A crystal is sought among 14 crystals of four elements whose maximum zone-centre phonon frequency without LO shift lies within 20.0 cm⁻¹ of 527.2 cm⁻¹. The candidates are calculated in turn with PET-MAD-S 1.6, run in UPET. Known mean atomic masses of the candidates:

| candidate | structure | mean atomic mass (u) |
|---|---|---|
| Si3GeSnC3 | Pmm2 | 39.0 |
| Cu2AuAsTe4 | P-42m | 113.7 |
| YSc2Ga3N6 | Cm | 39.3 |
| CaLiAlP2 | Pmmm | 27.2 |
| TaCu3As2I2 | Cmm2 | 96.9 |
| Mg2GeSnN4 | Pc | 37.0 |
| AlGa2SbN2 | Cm | 52.7 |
| YAl4InN6 | P3m1 | 33.0 |
| TaWCN | Pmn2_1 | 97.7 |
| MgZnHgTe3 | P3m1 | 112.2 |
| GeSnPb2C2 | P3m1 | 105.0 |
| ZrTaCo4Si4 | Cmmm | 62.0 |
| NaCo2AgO4 | C2/m | 39.1 |
| Ga3SbPN | P3m1 | 62.7 |

For crystals of four elements, earlier results suggest that a higher mean atomic mass usually comes with a lower maximum zone-centre phonon frequency without LO shift, so the choice follows that trend. We start with TaWCN, which gives 706.0 cm⁻¹. A candidate with a higher mean atomic mass should bring the value down. The next one is Cu2AuAsTe4, whose mean atomic mass is 113.7 u, and it gives 186.1 cm⁻¹. The last two points, taken on a straight line, give about 103.2 u as the mean atomic mass for the target. The nearest remaining crystal is GeSnPb2C2, at 105.0 u, and it yields 539.7 cm⁻¹. This matches the target of 527.2 cm⁻¹ within the tolerance. The crystal sought has been found.